Goal of this search: a band gap of 2.252 eV for NaLuS2 (R-3m), with a tolerance of 0.005 eV. The setting varied is shear strain between [1-100] and [11-20]. Calculations use PBE in the unnamed code. Only a limited set of settings is available. It consists of 0, +1.2, +2.4 and +3.6 %.

The first run, at 0 %, gives 2.315 eV. At the end of the range, the first run gave a value that is too high. That leaves settings on one side only. Next is +2.4 %, which gives 2.253 eV. The result matches 2.252 eV within the tolerance. We stop here.